This search asks which of 13 crystals of space group P1 has a formation energy of -0.3435 eV/atom to within 0.0800 eV/atom. Candidates are calculated one by one with PBEsol, using SIESTA. For each candidate the volume per atom is already known from earlier calculations:

| candidate | volume per atom (Å³) |
|---|---|
| Ga2HgS4 | 21.723 |
| SiGeSnO6 | 13.680 |
| MgZn3Cd2O6 | 13.030 |
| Co2NiPdSi4 | 11.549 |
| Ga3In3As5P | 25.364 |
| Si3GeN4O2 | 12.279 |
| LuScSiGeO7 | 12.380 |
| HfW3O8 | 10.435 |
| ZnCu2SnSe3S | 22.420 |
| Li2SnS2O | 17.992 |
| GeSn3Se3S5 | 23.824 |
| Si4Ge6SnPb | 24.367 |
| ZrZnCu2Se3S | 22.101 |

The choice is guided by a trend seen in earlier results for crystals of space group P1: a larger volume per atom mostly means a higher formation energy.

For HfW3O8, the first candidate, the formation energy is -2.2108 eV/atom.

Too low, so we pick a larger volume per atom. For ZrZnCu2Se3S, with 22.101 Å³, we get -0.6059 eV/atom.

A straight line through the last two results puts the target at a volume per atom of about 24.008 Å³. Of the crystals left, GeSn3Se3S5 comes nearest, at 23.824 Å³, and gives -0.3900 eV/atom.

GeSn3Se3S5 gives -0.3900 eV/atom, which meets the target. We needed three runs.